### Finding the share of Al replaced by Ta that gives AlB2 (P6/mmm) a chosen volume per atom

Which share of Al replaced by Ta gives AlB2 (P6/mmm) a volume per atom of 8.688 Å³? A deviation of up to 0.030 Å³ is accepted. The volume per atom is calculated with PBEsol in VASP 6.6.1. Only 0, 33.3, 66.7 and 100 % are open to calculation.

At 100 %, the result is 9.050 Å³. The value from the first run is too high. That run used an extreme setting, so every remaining setting lies on one side. We try 33.3 % next and get 8.702 Å³. This meets the target, 8.688 Å³, within the tolerance. The search took two runs.